For GeSnO2 (Cmc2_1), the pressure is sought at which the density equals 6.12 g/cm³ within a tolerance of 0.03 g/cm³. The density is calculated with rev-vdW-DF2 using VASP 6.6.1. Calculations are available only at 0, 1.5, 3 and 4.5 GPa.

The search begins at 0 GPa, where the result is 5.61 g/cm³. The value obtained so far is too low. Since pressure raises the density, the next setting is 1.5 GPa, which gives 5.88 g/cm³. The last two results, joined by a straight line, point to about 2.8 GPa. The nearest available setting is used, at 3 GPa, and gives 6.11 g/cm³. The result meets the target of 6.12 g/cm³ within the tolerance, so the search stops after three runs.